We want to know at what biaxial strain in the (0001) plane the minimum direct gap of Mg2ZnO3 (P-3m1) comes to 3.357 eV, give or take 0.020 eV. To find out, we run PBEsol+U in VASP. All structures used here were first relaxed with r2SCAN. The settings we are able to run are -2.4, -1.2, 0, +1.2 and +2.4 %, and no others.

At 0 %, our first calculation gives 3.447 eV.

Since the value is too high and one run gives no direction, we try +1.2 % next, which gives 3.349 eV. That falls within the tolerance, so the search is finished.